A crystal with a change in volume per atom of −3.4 %, within a tolerance of 0.2 %, is sought among 14 antimony-doped crystals that contain sulfur. Calculations are performed one crystal at a time, with GFN1-xTB in tblite.

The table below lists the distance to the site's neighbours of the candidates, as determined in earlier calculations.

```
candidate  crystal structure                      defect  mean distance to neighbours (Å)
PtS                   P4_2/m  Sb-doped, cell of 32 atoms                             2.50
WMo3Se4S4                R3m  Sb-doped, cell of 24 atoms                             2.84
WMoSe3S                 P3m1  Sb-doped, cell of 36 atoms                             2.67
Nb3S4                 P6_3/m  Sb-doped, cell of 28 atoms                             2.74
TiMoS4                 P-6m2  Sb-doped, cell of 24 atoms                             2.80
Mo3TeSe4S                 Cm  Sb-doped, cell of 27 atoms                             2.75
WMo2Se3S3                 Cm  Sb-doped, cell of 27 atoms                             2.85
Mo4Se5S3                P3m1  Sb-doped, cell of 36 atoms                             2.83
Mo2Se3S                 P3m1  Sb-doped, cell of 24 atoms                             2.85
MoSeS                     Pm  Sb-doped, cell of 24 atoms                             2.87
TiS2                I4_1/amd  Sb-doped, cell of 24 atoms                             2.53
WS2                 P6_3/mmc  Sb-doped, cell of 24 atoms                             2.55
WSeS                   P-6m2  Sb-doped, cell of 24 atoms                             2.74
W2SeS3                   R3m  Sb-doped, cell of 24 atoms                             2.74
```

Among antimony-doped crystals that contain sulfur, a larger distance to the site's neighbours has mostly been found together with a smaller change in volume per atom in earlier results, and the search is guided accordingly.

Starting with Sb-doped WSeS, a value of −1.1 % was obtained. As the last result is too high, Sb-doped MoSeS, with a larger distance to the site's neighbours (2.87 Å), was calculated next and gave −3.4 %. This is within the tolerance of the target, so this crystal is the one sought, and the search was ended after two runs.